The aim is to find, among 11 crystals that contain phosphorus, one with a density of 5.8 g/cm³ to within 0.1 g/cm³. Each candidate was calculated in turn with SevenNet-l3i5+D3(BJ) in SevenNet 0.13.0.

The table lists the known mean atomic mass of every candidate.

| candidate | mean atomic mass (u) |
|---|---|
| P2S5 (Fdd2) | 32 |
| Bi2PICl2 (Pmn2_1) | 108 |
| Sc2AsPO8 (I-4m2) | 27 |
| SbAsP2 (P1) | 65 |
| Mg2PI (R3m) | 52 |
| AlGa3As3P (Cm) | 61 |
| Zn2PCl (P3m1) | 49 |
| Al3BP4 (P-43m) | 27 |
| Al2PO5 (P-1) | 21 |
| AlInPO5 (P1) | 32 |
| GaBPN (R3m) | 31 |

The choice is guided by earlier results for crystals that contain phosphorus: in these, a higher mean atomic mass usually comes with a higher density. We began with Al2PO5, which gives 3.5 g/cm³. The value is too low, so the next candidate, SbAsP2, has a higher mean atomic mass (65 u). It yields 5.1 g/cm³. The result is below the target, so we moved to Bi2PICl2, whose mean atomic mass is higher at 108 u. It gives 5.8 g/cm³. This crystal matches the target of 5.8 g/cm³, and the search stops.